We looked for a crystal among 16 crystals that contain molybdenum whose volume per atom is 19.850 Å³, with a tolerance of 0.300 Å³. Each candidate was calculated in turn with PBE+D3(BJ) in VASP.

Here is the mean atomic mass of each candidate, which is known before the search starts.

| candidate | mean atomic mass (u) |
|---|---|
| TaMo3Se3S5 (Pm) | 72 |
| Mo2SeS3 (P2/m) | 61 |
| WMoTe4 (P2_1/m) | 132 |
| Mo4TeSe2S5 (Pm) | 69 |
| Ta2NbMoSe8 (P3m1) | 99 |
| ReMoSeS3 (P-6m2) | 76 |
| TiReWMoS8 (Pmm2) | 64 |
| TaMo3Se8 (Imm2) | 92 |
| PtMoTe2S2 (P-6m2) | 102 |
| ZrMoTe2Se2 (Cm) | 100 |
| W3MoSe7S (P3m1) | 103 |
| TiMoTe2Se2 (Pm) | 93 |
| Mo4TeSe7 (Pm) | 89 |
| W3MoSe8 (Cmcm) | 107 |
| W2Mo2Te3Se5 (P3m1) | 111 |
| ReMoP2Cl2 (P-6m2) | 69 |

Among crystals that contain molybdenum, earlier results show that a larger volume per atom is mostly found where the mean atomic mass is higher. This guided our choice.

1. The first candidate is TiReWMoS8, and its volume per atom comes out as 17.312 Å³.
2. That falls short of the target. Moving to a higher mean atomic mass, we tried TaMo3Se8 at 92 u, which gives 20.044 Å³.

This crystal fits the target of 19.850 Å³, and the search ends after two runs.